**Screening silver-doped crystals by maximum gap near the Fermi level**

We searched 12 silver-doped crystals for a maximum gap near the Fermi level of 1.965 eV within 0.100 eV, running r2SCAN in the unnamed plane-wave code on one candidate at a time. Values of distance to the site's neighbours for all candidates were already available from earlier calculations:

```json
[
  {"candidate": "ZnGeN2", "crystal structure": "Pna2_1", "defect": "Ag-doped, cell of 32 atoms", "mean distance to neighbours (Å)": 2.2205},
  {"candidate": "Cu2HgSiTe4", "crystal structure": "I-42m", "defect": "Ag-doped, cell of 40 atoms", "mean distance to neighbours (Å)": 2.7768},
  {"candidate": "Cd2SnO4", "crystal structure": "Pbam", "defect": "Ag-doped, cell of 28 atoms", "mean distance to neighbours (Å)": 2.3799},
  {"candidate": "CuBSe2", "crystal structure": "I-42d", "defect": "Ag-doped, cell of 40 atoms", "mean distance to neighbours (Å)": 2.5358},
  {"candidate": "Si3N4", "crystal structure": "P6_3/m", "defect": "Ag-doped, cell of 42 atoms", "mean distance to neighbours (Å)": 2.0319},
  {"candidate": "Si2GeO6", "crystal structure": "C2", "defect": "Ag-doped, cell of 36 atoms", "mean distance to neighbours (Å)": 1.9932},
  {"candidate": "Zn2HgTe2Se", "crystal structure": "Cm", "defect": "Ag-doped, +4.5% biaxial strain in the (10-10) plane, cell of 24 atoms", "mean distance to neighbours (Å)": 2.6991},
  {"candidate": "MgSiP2", "crystal structure": "I-42d", "defect": "Ag-doped, cell of 40 atoms", "mean distance to neighbours (Å)": 2.5093},
  {"candidate": "SrCaZn4P4", "crystal structure": "C2/m", "defect": "Ag-doped, cell of 30 atoms", "mean distance to neighbours (Å)": 2.5419},
  {"candidate": "ZnHg2Te3", "crystal structure": "C2", "defect": "Ag-doped, cell of 24 atoms", "mean distance to neighbours (Å)": 2.7212},
  {"candidate": "Zn2SiSnO6", "crystal structure": "R3", "defect": "Ag-doped, cell of 40 atoms", "mean distance to neighbours (Å)": 2.1516},
  {"candidate": "LiTaO3", "crystal structure": "R3c", "defect": "Ag-doped, cell of 70 atoms", "mean distance to neighbours (Å)": 2.0135}
]
```

We relied on a trend seen earlier for silver-doped crystals, where those with a larger distance to the site's neighbours mostly had a smaller maximum gap near the Fermi level.

1. We started with Ag-doped Cu2HgSiTe4, which gave 0.404 eV.
2. The result was below the target, so Ag-doped Cd2SnO4 came next, at a smaller distance to the site's neighbours of 2.3799 Å. It gave 0.529 eV.
3. This was too low, so the next candidate had a smaller distance to the site's neighbours: Ag-doped Si3N4, at 2.0319 Å. It gave 3.918 eV.
4. Following a straight line through the last two points to a distance to the site's neighbours of about 2.2324 Å, we chose Ag-doped ZnGeN2 (2.2205 Å). The result was 1.574 eV.
5. A straight line through the last two results put the target at a distance to the site's neighbours of about 2.1890 Å. Of those left, Ag-doped Zn2SiSnO6 came nearest, at 2.1516 Å, and gave 2.007 eV.

With this result the crystal was identified, and the search was complete.